We have 11 crystals of space group F222 and want one with a minimum optical phonon frequency of 104 cm⁻¹, give or take 4 cm⁻¹. The minimum optical phonon frequency is obtained from PET-OMAD-S calculations in UPET, for one candidate after another. The volume per atom of each candidate is known from earlier calculations and is listed below.

| candidate | volume per atom (Å³) |
|---|---|
| TiNbSi4 | 14.1 |
| Sr10Si3Ge3 | 31.3 |
| HfTaSi4 | 15.0 |
| TiVSi2Ge2 | 14.0 |
| ScTaIn2As2 | 18.9 |
| ZrTaSi4 | 15.2 |
| ScTaAl2As2 | 16.6 |
| TaNbSi4 | 14.4 |
| TiVGe4 | 14.9 |
| ScNbGe4 | 16.6 |
| HfTiSi4 | 14.9 |

We choose with a rule drawn from earlier results for crystals of space group F222: a larger volume per atom mostly means a lower minimum optical phonon frequency.

The first candidate is TiNbSi4, with a minimum optical phonon frequency of 178 cm⁻¹. The value exceeds the target, so we turn to a crystal with a larger volume per atom. For ScTaIn2As2, at 18.9 Å³, the result is 55 cm⁻¹. The result lies below the target. We therefore move to TiVGe4, with a smaller volume per atom of 14.9 Å³, and obtain 102 cm⁻¹. The search is therefore over: this crystal meets the requirement.